Which of 10 crystals with the zinc-blende structure has a density of 4.86 g/cm³, within 0.20 g/cm³? We calculate the density for one candidate at a time with BLYP in VASP.

Below, the candidates are listed with their known mean atomic mass.

```
candidate  mean atomic mass (u)
BP                           21
SnTe                        123
CdTe                        120
SiC                          20
NdTe                        136
BN                           12
HgSe                        140
BAs                          43
TaN                          97
BeTe                         68
```

The search is guided by earlier results for crystals with the zinc-blende structure: where the mean atomic mass is higher, the density is mostly higher too.

1. First we calculate TaN: the density is 11.62 g/cm³.
2. This is too high, so the next candidate has a lower mean atomic mass: BN, with 12 u. It gives 3.40 g/cm³.
3. The last two results, joined by a straight line, point to a mean atomic mass near 27 u. Running BP, whose mean atomic mass of 21 u is the nearest among those left, gives 2.86 g/cm³.
4. The result for BP moved away from the target, against the rule of thumb. The mean atomic mass is therefore not all that counts, and the search goes on. We need a higher value and therefore a higher mean atomic mass. The next candidate, BeTe (68 u), yields 4.75 g/cm³.

This crystal meets the target of 4.86 g/cm³, and the search stops here.